This search covers 12 crystals that contain titanium, and the aim is a mean nearest-neighbour distance of 2.039 Å within 0.040 Å. Candidates are calculated one by one with r2SCAN in VASP 6.6.1. For every candidate, the known mean atomic mass is given in the following table.

```
candidate          mean atomic mass (u)
Ti3Ga (P4/mmm)                     53.3
TiNb (WC type)                     70.4
ZrTiSn2O6 (Fm-3m)                  47.3
TiAl (P4/mmm)                      37.4
ZrHf4Ti3O4 (Cm)                    84.4
Ti2Si3C5 (R3m)                     24.0
Ca2TiVO6 (P4/mmm)                  27.5
Hf2TiGeO8 (P2)                     50.5
Ti2AlGa (Cmmm)                     48.1
Ti2GeSnO8 (P3)                     34.6
TiAlFeCo (F-43m)                   47.4
HfTiCN (Cm)                        63.1
```

Among crystals that contain titanium, a higher mean atomic mass has mostly gone with a larger mean nearest-neighbour distance in earlier results. The choice of candidates follows this trend. First in line is Ti3Ga, whose mean nearest-neighbour distance is 2.766 Å. With the result too high, Ti2Si3C5 is chosen for its lower mean atomic mass of 24.0 u. It yields 1.926 Å. The last two results, joined by a straight line, point to a mean atomic mass near 27.9 u. Next is Ca2TiVO6, whose mean atomic mass of 27.5 u is closest, and it gives 2.063 Å. That value lies close enough to 2.039 Å, and this crystal ends the search after three runs.